I want to find, among 9 films that contain magnesium, one with a band gap of 1.65 eV within 0.08 eV. Each candidate is calculated separately with PBEsol in Quantum ESPRESSO. From earlier calculations, the candidates have the following mean nearest-neighbour distances.

```json
[
  {"candidate": "Mg2Sn(111)", "crystal structure": "antifluorite", "film": "3.9 Å", "mean nearest-neighbour distance (Å)": 2.859},
  {"candidate": "CaMgTe2(110)", "crystal structure": "–", "film": "9 Å, Mg at the surface", "mean nearest-neighbour distance (Å)": 2.906},
  {"candidate": "MgCd2S3(11-20)", "crystal structure": "P3m1", "film": "8.2 Å", "mean nearest-neighbour distance (Å)": 2.434},
  {"candidate": "YMgTl(10-10)", "crystal structure": "P-62m", "film": "12.9 Å", "mean nearest-neighbour distance (Å)": 2.979},
  {"candidate": "LaMg2Ni(001)", "crystal structure": "Cmcm", "film": "4.1 Å", "mean nearest-neighbour distance (Å)": 2.689},
  {"candidate": "CaMg3Zn2O6(10-10)", "crystal structure": "–", "film": "10 Å, Ca at the surface", "mean nearest-neighbour distance (Å)": 2.056},
  {"candidate": "MgSnO3(11-20)", "crystal structure": "R-3", "film": "5.3 Å", "mean nearest-neighbour distance (Å)": 2.002},
  {"candidate": "MgZn2O3(11-20)", "crystal structure": "P3m1", "film": "9.7 Å", "mean nearest-neighbour distance (Å)": 1.924},
  {"candidate": "MgHgS2(110)", "crystal structure": "P4/mmm", "film": "8.0 Å", "mean nearest-neighbour distance (Å)": 2.620}
]
```

I choose using a trend from earlier results for films that contain magnesium: where the mean nearest-neighbour distance is larger, the band gap is mostly smaller. My first choice is CaMg3Zn2O6(10-10), which gives 0.62 eV. Since that falls short, I pick MgZn2O3(11-20), with the smaller mean nearest-neighbour distance of 1.924 Å. Its result is 1.62 eV. This crystal is the answer, and I need no further candidates.